Finding the pressure that gives Au3Ge (Fm-3m) the wanted mean nearest-neighbour distance

The question here is what pressure brings the mean nearest-neighbour distance of Au3Ge (Fm-3m) to 2.821 Å, to within 0.004 Å. Calculations with r2SCAN in VASP 6.6.1 answer it. The runs are limited to the following settings: 0, 5, 10 and 15 GPa.

Starting point 0 GPa, result 2.852 Å.

The value so far is too high. Since pressure usually brings the atoms closer together, the next run goes to 5 GPa, which gives 2.819 Å.

That is within the tolerance, so the search stops here.